At which strain along [0001] under uniaxial stress does the transverse strain of Sn3Te2Se (P-3m1) come to −0.172 %, within 0.030 %? To answer this, AM05 calculations are run in SIESTA 5.4.2 at several settings. Runs are available only at the following settings: -1, -0.5, +0.5 and +1 %.

The search starts at +1 %, where the result is −0.338 %. The next setting follows from the fact that a crystal that is stretched in one direction usually shrinks across it. Since the value so far is too low, the run is made at +0.5 %, and the result is −0.175 %. The search is complete after two runs, because this value is within the tolerance.